**Finding the thickness of a film with (10-11) faces that gives Rh (hcp) the wanted mean nearest-neighbour distance**

The question is at which thickness of a film with (10-11) faces the mean nearest-neighbour distance of Rh (hcp) reaches 2.6301 Å, within 0.0008 Å. We answer it with PBEsol calculations in Quantum ESPRESSO 7.5. We can only run the calculation at a fixed set of settings, namely 6.2, 8.2, 10.3 and 12.3 Å.

The first run, at 8.2 Å, gives 2.6267 Å. That's too low, but one run doesn't tell us which way to go, so we try 6.2 Å next. It gives 2.6204 Å. Wrong direction. So we switch to the other side and try 12.3 Å, which gives 2.6366 Å. The runs at 8.2 Å and 12.3 Å lie on either side of the target. A setting in between, 10.3 Å, gives 2.6303 Å. This result is within the tolerance, which ends the search.